### Finding the pressure that gives Al3BN4 (P3m1) a target minimum direct gap

We determine the pressure at which Al3BN4 (P3m1) has a minimum direct gap of 5.19 eV. The tolerance is 0.01 eV. Calculations use SCAN as implemented in VASP 6.6.1. Structural relaxation preceded these calculations and used LDA. Calculations are available only at 0, 2, 4 and 6 GPa.

Our first run uses 0 GPa and returns 5.11 eV. The first run used a setting at one end of the range and gave a value that is too low. Only settings on one side remain. The next run therefore uses 4 GPa, which gives 5.27 eV. A straight line through the last two runs reaches the target near 2.0 GPa. The nearest available setting is 2 GPa. It gives 5.19 eV. It matches 5.19 eV within the tolerance. The search ends after three runs.

The table below gives every run in chronological order.

```
pressure (GPa),minimum direct gap (eV)
0,5.11
4,5.27
2,5.19
```